Screening crystals of space group R-3m for a target longitudinal speed of sound

Task: find which of 12 crystals of space group R-3m has a longitudinal speed of sound of 2.84 km/s, within 0.20 km/s. The longitudinal speed of sound is calculated for one candidate at a time with PBEsol in GPAW 26.7.0.

Earlier calculations give the mean nearest-neighbour distance of each candidate:

```
candidate  mean nearest-neighbour distance (Å)
MnPt                                     2.668
NiO                                      2.062
ZrVN2                                    2.139
RbInSe2                                  2.932
Ca2PCl                                   2.852
MgPbN2                                   2.301
Cu3AgO2                                  1.896
Mg2HfB6                                  2.006
CsLaTe2                                  3.357
Ca2AsBr                                  2.947
ZrTaGe2                                  2.631
SnPbSe2                                  2.992
```

In earlier results on crystals of space group R-3m, mean nearest-neighbour distances and longitudinal speeds of sound mostly move in opposite directions, a larger mean nearest-neighbour distance going with a lower longitudinal speed of sound. The search relies on this.

Starting with Cu3AgO2, the result is 3.97 km/s. Next, with a larger mean nearest-neighbour distance: ZrVN2 (2.139 Å), giving 8.57 km/s. ZrVN2 runs against the heuristic: its result lies further from the target. Other factors than mean nearest-neighbour distance matter, so the search continues. Next, with a larger mean nearest-neighbour distance: SnPbSe2 (2.992 Å), giving 3.63 km/s. To lower the result, CsLaTe2 is tried, with a larger mean nearest-neighbour distance of 3.357 Å. It gives 2.96 km/s. This crystal is the one sought, and the search ends.